# Control of lattice parameter c in GeO2 (rutile) by pressure

The objective is a lattice parameter c of 2.9164 Å for GeO2 (rutile), to within 0.0006 Å, by adjusting the pressure. Each run is a PBE calculation in CP2K. Only the following settings can be evaluated: 0, 1.5, 3 and 6 GPa.

The starting point is 3 GPa. The result there is 2.9151 Å. The value so far is too low. Since pressure usually shortens the lattice parameters, the next run uses 1.5 GPa, which gives 2.9182 Å. Although the results for 1.5 GPa and 3 GPa enclose the target of 2.9164 Å, neither lies within the tolerance, and no setting between them is available. The closest result is 2.9151 Å, obtained with 3 GPa. A linear estimate puts the required setting at about 2.4 GPa.